We require a crystal, from 13 films with (100) faces, whose surface energy is 1.3 J/m² (tolerance 0.1 J/m²). Each candidate is calculated in turn with UPET at the PET-OMAD-S+D3(BJ) level. Values of mean nearest-neighbour distance from earlier calculations are available for all candidates and are given here.

| candidate | crystal structure | film | mean nearest-neighbour distance (Å) |
|---|---|---|---|
| Sr2MgWO6(100) | I4/m | 8.3 Å | 1.982 |
| GaAlSb2(100) | P-4m2 | 15.2 Å | 2.620 |
| Al5AsP4(100) | I-4 | 13.2 Å | 2.339 |
| Sc5AlN6(100) | C2/m | 4.7 Å | 2.089 |
| Al4GaP5(100) | Imm2 | 7.7 Å | 2.323 |
| Sr2HfTiO6(100) | I4/m | 5.6 Å | 2.004 |
| Sc5InN6(100) | C2/m | 20.5 Å | 2.195 |
| Sc2GeTe2Se2(100) | Imm2 | 14.0 Å | 2.643 |
| Al2GaP3(100) | Imm2 | 5.8 Å | 2.323 |
| SrCaTi2O6(100) | I-42m | 10.8 Å | 1.966 |
| Ga5As3P2(100) | Imm2 | 5.9 Å | 2.363 |
| Al3Ga2As3P2(100) | Imm2 | 6.0 Å | 2.367 |
| NaZnAs(100) | P4/nmm | 10.3 Å | 2.625 |

Earlier results for films with (100) faces show that those with a larger mean nearest-neighbour distance mostly have a lower surface energy. This guides the choice of candidates. First candidate: Sc2GeTe2Se2(100), giving a surface energy of 0.6 J/m². Next comes Al3Ga2As3P2(100), chosen for its smaller mean nearest-neighbour distance of 2.367 Å because the last result was too low, and it yields 1.1 J/m². The straight line through the two latest results meets the target at a mean nearest-neighbour distance of about 2.257 Å. Among the remaining crystals Sc5InN6(100), with 2.195 Å, is closest, and its result is 2.0 J/m². Since the value is too high, the search moves to a larger mean nearest-neighbour distance and takes Ga5As3P2(100) (2.363 Å), which yields 1.0 J/m². This is below the target, so a crystal with a smaller mean nearest-neighbour distance was chosen next: Al4GaP5(100), whose mean nearest-neighbour distance is 2.323 Å. It gives 1.3 J/m². That matches the target of 1.3 J/m², so this is the crystal being looked for.